This section searches 11 crystals that contain aluminium for a shear modulus of 42.73 GPa within 3.00 GPa. Each candidate is calculated in turn with r2SCAN in VASP 6.6.1.

The table below collects the volume per atom of every candidate from earlier calculations.

```
candidate	volume per atom (Å³)
Sc3AlSi (Pm-3m)	24.57
AlIn4P5 (I-4m2)	24.57
Hf3AlN (Cmcm)	16.53
BaAlPb (P-6m2)	33.80
Al2GaSb3 (I-4m2)	29.35
NbAlPb2O6 (Fm-3m)	12.07
AlNi3 (Cu3Au type)	10.96
Al2Ag2SO3 (C2)	14.55
AlGaIn2Sb2As2 (Pmm2)	28.71
AlTlAsP (P3m1)	24.98
Al2GaCd3As3Se3 (Cm)	25.44
```

Among crystals that contain aluminium, a larger volume per atom mostly goes with a lower shear modulus, according to earlier results. The search uses this to pick the next candidate.

The first candidate is NbAlPb2O6, and its shear modulus comes out as 99.21 GPa. The value exceeds the target, so we move to AlTlAsP, whose volume per atom of 24.98 Å³ is larger. It gives 33.19 GPa. We continue with Sc3AlSi, whose volume per atom is smaller at 24.57 Å³, because the last result is too low. This yields 44.79 GPa. With this value within the tolerance, the search has found its crystal after three runs.